**A wanted band gap among crystals that contain gallium**

Question: which of 12 crystals that contain gallium reaches a band gap of 0.833 eV, within 0.100 eV? Candidates are taken one by one and calculated with PBE in GPAW. From previous calculations, the mean nearest-neighbour distances of the candidates are:

| candidate | structure | mean nearest-neighbour distance (Å) |
|---|---|---|
| AlGaO3 | R3c | 1.9097 |
| LiGaSe2 | R3m | 2.4114 |
| Al3GaSbAs3 | R3m | 2.5227 |
| Ga2InBiAs2 | P3m1 | 2.6099 |
| YScGaN3 | P3m1 | 2.2612 |
| AlGa2SbAs2 | P1 | 2.5199 |
| Ga4AsP3 | P-4m2 | 2.4171 |
| Sc2AlGaO6 | R3 | 1.9667 |
| Ga2Ni3Sn2 | Cm | 2.5075 |
| AlGaAg2S4 | Aem2 | 2.3255 |
| AlGaIn2SeS5 | P1 | 2.4716 |
| Ga2InAs3 | C222_1 | 2.5298 |

In previous results for crystals that contain gallium, the band gap is mostly smaller when the mean nearest-neighbour distance is larger. That trend guides which candidate to try. The search begins with AlGaO3, whose band gap is 3.490 eV. The result is too high. We move to a crystal with a larger mean nearest-neighbour distance, AlGaAg2S4 (2.3255 Å), which gives 0.356 eV. From the last two results, a straight line meets the target at a mean nearest-neighbour distance of roughly 2.2622 Å. Among those left, YScGaN3 is nearest with 2.2612 Å, and its result is 0.863 eV. This crystal is the one that was looked for, so the search stops here.